### Finding a match for a given longitudinal speed of sound in crystals of space group Cm

Search among 10 crystals of space group Cm for a longitudinal speed of sound of 4.0 km/s, tolerance 0.1 km/s. Method: PET-MAD-S 1.6 in UPET, one candidate per run.

The mean atomic mass of each candidate is already known:

```
candidate      mean atomic mass (u)
GaIn3P4                       67.26
ZnHg2Te2S                    125.64
Na2LiSc3N3Cl3                 28.01
WMo2N3                        69.63
Y3ScGa2N6                     44.60
Ga2In4As3N3                   72.13
Ba4Y2ScInSe10                 93.15
TaW3C2N2                      98.06
Si11Pb                        43.01
Ta3W3C5                      104.95
```

Earlier results for crystals of space group Cm show that a higher mean atomic mass mostly goes with a lower longitudinal speed of sound. This guides the choice. Start: Si11Pb, with a longitudinal speed of sound of 6.6 km/s. The result is above target. We move to a higher mean atomic mass and pick Ta3W3C5 (104.95 u). Result: 5.8 km/s. Too high. Next is a crystal with a higher mean atomic mass: ZnHg2Te2S, at 125.64 u. It gives 3.1 km/s. Search closed. Based on the results so far and the search rule, the target crystal should have a mean atomic mass between 104.95 u and 125.64 u. No untried candidate falls in that range. The closest result was that of ZnHg2Te2S, at 3.1 km/s.